Using PBE+D3 in GPAW 26.7.0, candidates from 8 crystals that contain zinc are calculated one after another to find a density of states near the Fermi level of 0.109 states/eV per atom, within 0.007 states/eV per atom. All calculations start from structures previously relaxed with PBEsol.

Already known for all candidates, the mean atomic mass is listed below.

```json
[
  {"candidate": "Mg2ZnHgS4", "structure": "P4mm", "mean atomic mass (u)": 55.4},
  {"candidate": "Zn3BiP", "structure": "Pmm2", "mean atomic mass (u)": 87.2},
  {"candidate": "SrZn2Ag", "structure": "P4/mmm", "mean atomic mass (u)": 81.6},
  {"candidate": "Mg2ZnHgSe4", "structure": "P4mm", "mean atomic mass (u)": 78.8},
  {"candidate": "Zn3AsP", "structure": "Pmm2", "mean atomic mass (u)": 60.4},
  {"candidate": "ZnBeHg2", "structure": "P2_1", "mean atomic mass (u)": 118.9},
  {"candidate": "ZnCu", "structure": "CsCl type", "mean atomic mass (u)": 64.5},
  {"candidate": "Zn3SbP", "structure": "Pmm2", "mean atomic mass (u)": 69.8}
]
```

The choice draws on earlier results for crystals that contain zinc: those with a higher mean atomic mass mostly show a higher density of states near the Fermi level.

The search opens with Mg2ZnHgS4, which gives 0.078 states/eV per atom. Since the result is below the target, the next candidate has a higher mean atomic mass. The choice is Zn3AsP (60.4 u), which gives 0.109 states/eV per atom. The target of 0.109 states/eV per atom is met by Zn3AsP, at 0.109 states/eV per atom, after two runs.